Among 15 crystals that contain chlorine, we look for one that reaches an electronic permittivity of 3.53, within 0.20, calculating each candidate with PBEsol in the unnamed plane-wave code.

Earlier calculations provide the following values of the band gap for the candidates.

```
candidate      structure  band gap (eV)
Na2ClF              R-3m           4.18
CsSnCl3             Pnma           3.02
KAg2Cl3             Immm           1.46
Cu5BrCl4          I4/mmm           0.29
Na2LiSc3N3Cl3         Cm           3.42
Na6CdCl8           Fm-3m           4.15
Cs3Rb3I2BrCl3       Cmm2           3.83
Ac4BrCl3O4          I4mm           4.16
Pb5Br8Cl2           P4/n           2.48
SrCl2             rutile           5.25
K2Na3Cl5          I4/mmm           4.82
K4IBr2Cl          I4/mmm           3.82
Ca5Br8Cl2           P4/n           4.23
Na3ClF2             C2/m           4.87
PbClF             P4/nmm           3.35
```

The choice follows a trend from earlier results for crystals that contain chlorine: those with a larger band gap mostly have a lower electronic permittivity.

A first calculation for Ac4BrCl3O4 yields 4.26.

A larger band gap should bring the value down, so we try Na3ClF2 (4.87 eV) and find 2.18.

The last two points, on a straight line, place the target near a band gap of 4.41 eV. We choose Ca5Br8Cl2, whose band gap of 4.23 eV comes closest, and obtain 3.84.

Since the value is too high, we choose K2Na3Cl5, with a larger band gap of 4.82 eV. The calculation gives 2.48.

The search ends here without a match. The results so far, together with the rule that guides the search, place the wanted crystal at a band gap between 4.23 eV and 4.82 eV, but none of the untried candidates falls in that range. The closest result is that of Ca5Br8Cl2, at 3.84.